### Choosing from crystals of four elements by effective hole mass

To find which of 13 crystals of four elements comes within 0.1 mₑ of an effective hole mass of 1.4 mₑ, I ran optB88-vdW in CP2K for one candidate at a time. These values rest on structures relaxed with PBEsol. Previous calculations provide the band gap for all candidates, as follows:

| candidate | band gap (eV) |
|---|---|
| Cs2AgAuCl6 (I4/mmm) | 0.51 |
| SrSc2HfO6 (Imm2) | 3.90 |
| Nb2ZnCdS7 (C2) | 0.69 |
| Al6GaBN8 (Pm) | 3.89 |
| Cs2Pb2Br3Cl3 (P-4m2) | 1.73 |
| Mg2GeSnN4 (Pc) | 2.06 |
| ZnCd4Se3S2 (Imm2) | 0.77 |
| MgAg2SiS4 (P1) | 1.25 |
| Mg2Zn3Se2S3 (R3m) | 1.85 |
| KAlSiO4 (P6_3) | 4.50 |
| MgCd3Se3S (R3m) | 0.87 |
| Li2AlGaTe4 (I-4) | 1.85 |
| Li6HS2Br (C2) | 3.43 |

Earlier results for crystals of four elements show that those with a larger band gap mostly have a larger effective hole mass. I used this to choose the candidates.

1. For Li2AlGaTe4, the first candidate, the result is 0.4 mₑ.
2. That is too low, so the next candidate has a larger band gap: KAlSiO4, at 4.50 eV. It gives 2.0 mₑ.
3. The last two results give a linear estimate of about 3.51 eV for the band gap. Among the remaining candidates, Li6HS2Br is nearest at 3.43 eV. It gives 1.4 mₑ.

Li6HS2Br meets the target with 1.4 mₑ, after three runs.